# On the pressure required for a chosen mean nearest-neighbour distance in Se (P3_221)

The task is to determine the pressure that brings the mean nearest-neighbour distance of Se (P3_221) to 2.407 Å ± 0.001 Å, by calculations with r2SCAN+D3(BJ) in GPAW 26.7.0. The accessible settings are limited to 0, 2, 4 and 6 GPa.

The first run, at 0 GPa, gives 2.385 Å.

A value too low at the extreme setting leaves settings on one side only. Of these, 4 GPa comes next. Its result is 2.407 Å.

With the target at 2.407 Å, the result falls within the tolerance. The search therefore stops.